We want the biaxial strain in the (100) plane at which Hf2TiVO8 (Cm) has a density of 6.03 g/cm³, within 0.01 g/cm³. To find it, runs are made with SevenNet-0 in SevenNet. Calculations can be run only at the following settings: -2, -1, 0, +1 and +2 %.

Starting at -1 %, we obtain 6.09 g/cm³.

As things stand the result is too high. We know that stretching a crystal usually lowers its density, and this points towards +1 %. That setting gives 5.97 g/cm³.

The last two points, joined by a straight line, reach the target at about 0.0 %. The closest available setting, 0 %, gives 6.03 g/cm³.

The value lies inside the tolerance, so the search finishes with three runs.